Among 13 crystals of four elements, we seek a crystal whose elastic constant C44 equals 33.92 GPa to within 4.00 GPa. Candidates are calculated one after the other with PET-OMat-S, using UPET.

For each candidate, the table below gives the mean nearest-neighbour distance obtained in previous calculations.

| candidate | structure | mean nearest-neighbour distance (Å) |
|---|---|---|
| Sc2AgAsSe2 | I-4m2 | 2.62 |
| ZnAlAsS | R3m | 2.38 |
| AlHgSbS | R3m | 2.48 |
| TiNbAl2Ru4 | R-3m | 2.64 |
| CaMgGeSe3 | P-6 | 2.72 |
| Al2In4P3N3 | P3m1 | 2.21 |
| Ti2Pt2SiGe | P-4m2 | 2.56 |
| SrGa2CdPd | P4/nmm | 2.77 |
| VZn2BO6 | R3 | 1.67 |
| Li2HfWO6 | R3 | 1.97 |
| Ga2NiPt4Re | R-3m | 2.62 |
| Hf3Ti3Al6C10 | P-3m1 | 2.10 |
| Zn5AlAgSn | R3m | 2.66 |

For crystals of four elements, previous calculations indicate that the elastic constant C44 is mostly lower where the mean nearest-neighbour distance is larger. The candidates are selected on this basis.

Starting with Li2HfWO6, one obtains 110.24 GPa.

The result exceeds the target. The next candidate is therefore AlHgSbS, whose mean nearest-neighbour distance is larger at 2.48 Å. Its result is 20.57 GPa.

A straight line through the two latest results reaches the target at a mean nearest-neighbour distance near 2.40 Å. With 2.38 Å, ZnAlAsS is the nearest remaining candidate and gives 32.41 GPa.

This is the crystal that was looked for, and the search stops here.